# Screening films that contain sodium for a target surface energy

Aim: a crystal among 10 films that contain sodium with a surface energy of 0.64 J/m², within 0.02 J/m². Method: PET-MAD-S 1.6+D3(BJ) in UPET 0.3.1, one candidate at a time. Known values of the mean nearest-neighbour distance, from earlier calculations, for each candidate:

```
candidate           crystal structure    film  mean nearest-neighbour distance (Å)
NaF(001)                    rock salt   6.9 Å                               2.2791
NaS(11-20)                   P6_3/mmc  11.1 Å                               2.4618
NaBr(110)                   rock salt  12.5 Å                               2.8890
Na3Li3I2Cl4(110)                 P2/m   6.9 Å                               2.4781
Na2PdC2(11-20)                  P-3m1   6.7 Å                               1.8930
NaSnN(11-20)                   P6_3mc  10.0 Å                               2.1778
NaBiS2(010)                      Fdd2  11.6 Å                               2.6575
Na4ZnCdS4(001)                   I222  21.8 Å                               2.5404
Na6BiSb(11-20)                  P-6m2  13.4 Å                               3.0561
NaLi2Sc3N3Cl3(010)                 Cm  10.0 Å                               2.1687
```

Guide for the search: among films that contain sodium, earlier results show that a larger mean nearest-neighbour distance mostly comes with a lower surface energy. I begin with NaBr(110) and obtain a surface energy of 0.43 J/m². The value is below the target. I move to NaBiS2(010), whose mean nearest-neighbour distance is smaller (2.6575 Å), and obtain 0.45 J/m². With the result below the target, I go to a smaller mean nearest-neighbour distance and calculate NaS(11-20) (2.4618 Å). It gives 0.63 J/m². With this crystal the target is met, and I end the search after three runs.